The aim is to find the biaxial strain in the (0001) plane at which Ga5As2P3 (R3m) attains a minimum direct gap of 1.374 eV, to within 0.006 eV. Calculations with r2SCAN in VASP provide the answer. The crystal structures rest on a relaxation with PBE, carried out before the present calculations. Only the settings -2.25, -1.5, -0.75 and 0 % enter the calculations, so the answer must come from among them.

The search starts at 0 %, where the result is 1.260 eV.

Because the opening run already sits at the end of the range and falls short of the target, the search can only continue in one direction. The next run uses -0.75 % and yields 1.319 eV.

From the last two runs, a linear estimate gives about -1.45 %. The nearest setting we can use is -1.5 %, which yields 1.359 eV.

The last step helps but does not reach the target. Moving on to -2.25 % yields 1.377 eV.

This is within the tolerance of the target value, so the search ends.

Between the runs, an interpolation places the exact value of 1.374 eV at about -2.125 %.